## Candidates among films that contain silicon for a required ionisation energy

To find which of 14 films that contain silicon has an ionisation energy of 5.344 eV within 0.100 eV, calculations with LDA in Quantum ESPRESSO were carried out candidate by candidate. Earlier calculations have provided the mean nearest-neighbour distance for each candidate. These values are given below.

| candidate | crystal structure | film | mean nearest-neighbour distance (Å) |
|---|---|---|---|
| Si2GeN4(010) | P2_1/m | 4.4 Å | 1.69 |
| ZnSiAsP(11-20) | R3m | 7.7 Å | 2.24 |
| TiSiO4(010) | Cmmm | 12.5 Å | 1.79 |
| SiGeO4(100) | Pmn2_1 | 4.1 Å | 1.68 |
| SiSe2O6(010) | P2_1/c | 6.5 Å | 1.75 |
| Si2Ge2SnC(11-20) | P3m1 | 3.8 Å | 2.11 |
| NbSiC2(10-10) | P6_3mc | 5.5 Å | 1.90 |
| HfSiO4(110) | I4_1/amd | 9.2 Å | 1.70 |
| Y2Ni2SiTe(11-20) | R3m | 8.6 Å | 2.46 |
| Sc2TiSiO7(010) | Cm | 12.9 Å | 1.76 |
| In2Si2O7(110) | C2/m | 5.1 Å | 1.71 |
| Si4SeO7(110) | – | 12 Å, Se at the surface | 1.65 |
| SiO2(001) | P4_12_12 | 5.2 Å | 1.56 |
| Si4SO7(110) | – | 12 Å, S at the surface | 1.63 |

The selection was guided by earlier results for films that contain silicon, in which a larger mean nearest-neighbour distance is mostly accompanied by a lower ionisation energy.

A value of 7.296 eV was obtained for the first candidate, SiSe2O6(010).

As the value exceeded the target, Si2Ge2SnC(11-20), whose mean nearest-neighbour distance is larger at 2.11 Å, was calculated next and gave 5.120 eV.

A crystal with a smaller mean nearest-neighbour distance was needed after this low value, and NbSiC2(10-10), at 1.90 Å, was calculated, giving 5.308 eV.

At 5.308 eV, the result for NbSiC2(10-10) meets the target, and the search was concluded after three runs.